At which biaxial strain in the (0001) plane does the volume per atom of SrCaNCl (R3m) reach 20.3 Å³, within 0.1 Å³? I answer this with PET-OMAD-S calculations in UPET. Available settings: 0, +1.2, +2.4 and +3.6 %. Calculations at other settings are not possible.

The first run, at +1.2 %, gives 20.7 Å³. So far the result is too high. Because stretching a crystal usually gives it more volume, the next run used 0 %. It gives 20.3 Å³. This result lies within the tolerance of the target, and I stop after two runs.